Using SIESTA with BLYP, we calculate the minimum direct gap of 13 crystals that contain oxygen one at a time, until one reaches 1.88 eV within 0.20 eV. Known values of the formation energy, taken from earlier calculations, are given for all candidates in the table.

| candidate | formation energy (eV/atom) |
|---|---|
| ZrGeO4 (P-4m2) | -2.338 |
| Nb2O5 (C2/c) | -2.931 |
| ZrHf3O8 (Amm2) | -3.734 |
| SrHfSi3O9 (P-6c2) | -3.125 |
| Li3TaO4 (Pmn2_1) | -2.730 |
| Hf3SiO8 (Cmmm) | -3.298 |
| MgTi2O5 (Cmc2_1) | -3.229 |
| ZrHfO4 (Cmmm) | -3.665 |
| GaInO3 (R-3) | -1.605 |
| Hf3TiO8 (Amm2) | -3.594 |
| YTaO4 (P2/c) | -3.592 |
| PbTiO3 (cubic perovskite) | -2.466 |
| NaLaSn2O6 (I-42m) | -2.036 |

The choice is guided by earlier results for crystals that contain oxygen: where the formation energy is higher, the minimum direct gap is mostly smaller.

1. First up is GaInO3: 1.18 eV.
2. The value lies below the target. Next is NaLaSn2O6, whose formation energy of -2.036 eV/atom is lower, and it gives 0.97 eV.
3. Contrary to the rule of thumb, NaLaSn2O6 moved further from the target. Formation energy alone does not decide the outcome, and we carry on. With the result too low, we turn to PbTiO3, which has a lower formation energy (-2.466 eV/atom). Result: 1.76 eV.

The search is therefore over: this crystal meets 1.88 eV.